At which pressure does the volume per atom of Zr3HfS8 (P-4m2) come to 19.783 Å³, within 0.060 Å³? This is found out here by a series of calculations with PBEsol, carried out in Quantum ESPRESSO. Calculations can be run only at the following settings: 0, 1.5, 3 and 6 GPa.

A value of 19.949 Å³ is found in the first run, which is made at 0 GPa. A value that is too high has been obtained. As pressure lowers the volume per atom, the next run is made at 1.5 GPa. This run yields 19.664 Å³. The search ends here without success. Between 0 GPa and 1.5 GPa there is no further setting, and the target of 19.783 Å³ is passed somewhere between their results, yet both lie outside the tolerance. 1.5 GPa gives the nearest value, 19.664 Å³. Interpolating linearly, about 0.9 GPa would be needed.